The question is which of 11 crystals that contain aluminium has a density of 1.435 g/cm³. A tolerance of 0.200 g/cm³ is allowed. Each candidate is calculated one at a time with MACE-MPA-0 in MACE.

Below, each candidate appears with its known mean atomic mass.

| candidate | structure | mean atomic mass (u) |
|---|---|---|
| Al7Cu | Pmmm | 32 |
| Al2CdSnO6 | P-6m2 | 38 |
| GaAlAs2 | P3m1 | 62 |
| Al2CoPd6 | Cm | 83 |
| LaLuScAlO6 | R3 | 48 |
| LaScAl2O6 | P4/nbm | 33 |
| Al2Se3 | Cc | 58 |
| AlNiCu2 | R3m | 53 |
| CaAl6 | Pm-3m | 29 |
| TaAl10W | P312 | 53 |
| Al2Cd3O6 | R3m | 44 |

Earlier results for crystals that contain aluminium show a pattern. Those with a higher mean atomic mass mostly have a higher density. This guides the choice.

The search begins with LaLuScAlO6. It gives 6.185 g/cm³. The result lies above the target. So we move to a lower mean atomic mass. Al7Cu, with 32 u, gives 3.319 g/cm³. The value is too high. We choose CaAl6, whose mean atomic mass is lower, at 29 u. It returns 1.436 g/cm³. This crystal is the one we were looking for. The search ends.